## Locating, among niobium-doped crystals, a crystal of given substitution energy

Which of 10 niobium-doped crystals reaches a substitution energy of -2.8 eV, within 0.1 eV? To answer this, I computed the substitution energy of one candidate at a time with PBE in VASP.

Earlier calculations provide the change in volume per atom for each of the candidates. These values are collected in the table below.

| candidate | crystal structure | defect | change in volume (%) |
|---|---|---|---|
| LiSn2SbO6 | R3 | Nb-doped, cell of 30 atoms | 1.85 |
| HfTi2N3 | P-3m1 | Nb-doped, cell of 24 atoms | -0.84 |
| Ta2Si | I4/mcm | Nb-doped, cell of 24 atoms | 0.06 |
| HfTi2MoN4 | P3m1 | Nb-doped, cell of 32 atoms | -0.56 |
| Hf3Ge2 | P4/mbm | Nb-doped, cell of 30 atoms | -0.65 |
| TaCo6Mo | P4/mmm | Nb-doped, cell of 32 atoms | 0.33 |
| HfO2 | P4_2/nmc | Nb-doped, cell of 24 atoms | -0.49 |
| W2MoSi6 | Fmmm | Nb-doped, cell of 27 atoms | 0.81 |
| Hf2TiC3 | P-3m1 | Nb-doped, cell of 24 atoms | 0.64 |
| WMoO6 | Amm2 | Nb-doped, cell of 32 atoms | 0.38 |

For niobium-doped crystals, previous results indicate that the substitution energy is mostly lower when the change in volume per atom is larger. This guided my selection. The search opened with Nb-doped Hf3Ge2, which yielded 0.2 eV. With the result too high, I selected Nb-doped W2MoSi6, which has a larger change in volume per atom of 0.81 %. It yielded -0.4 eV. The result lies above the target, which calls for a larger change in volume per atom. I took Nb-doped LiSn2SbO6, at 1.85 %, and its calculation gave -2.7 eV. With this result inside the tolerance, I identified this crystal as the one sought.